The aim was to identify the strain along [0001] under uniaxial stress at which Te (P3_121) has a minimum direct gap of 1.058 eV, within 0.020 eV. To this end, HSE06 calculations were carried out with VASP. No runs are possible at settings other than -1.2, 0, +1.2 and +2.4 %.

A first run at +2.4 % gave 0.749 eV. The first run was performed at an end of the range of settings and fell short of the target. The remaining candidates therefore lay on one side only, and the calculation was repeated with +1.2 %, giving 0.890 eV. Linear estimation from the last two runs gives approximately -0.2 %. The calculation was therefore performed at 0 %, the nearest setting available, and gave 1.060 eV. The target of 1.058 eV is thus met within the tolerance, and the search was concluded after three runs.

The runs described above are summarized below in chronological order.

| strain (%) | minimum direct gap (eV) |
|---|---|
| 2.4 | 0.749 |
| 1.2 | 0.890 |
| 0 | 1.060 |